The target is a volume per atom of 12.167 Å³ ± 0.020 Å³ for CoSi2 (fluorite). The biaxial strain in the (110) plane is varied, and each setting is evaluated with PBEsol in VASP. Of all conceivable settings, runs are possible only at -2.25, -1.5, -0.75 and 0 %.

The search was started at 0 %, where a value of 12.497 Å³ was obtained. As the result is too high and stretching a crystal usually gives it more volume, the search was moved accordingly. With −1.5 %, 12.275 Å³ was obtained. A linear estimate from the last two results places the target near −2.23 %. The closest available setting is −2.25 %, which gave 12.160 Å³. This lies within the tolerance, and the search was completed.